Calculations with LDA in CP2K 2026.2 are used to find the strain along [1-100] under uniaxial stress at which the uniaxial stress of Zn3CdSe3S (R3m) is -0.607 GPa, within 0.200 GPa. Within the present scheme, calculations are possible exclusively at -2, -1, +1 and +2 %.

At -2 %, the first calculation yields -1.501 GPa. The current value is too low. It is known that more stretching needs more tensile stress. The search therefore moves to -1 %, which yields -0.746 GPa. The result is within the tolerance, so the search is complete after two runs.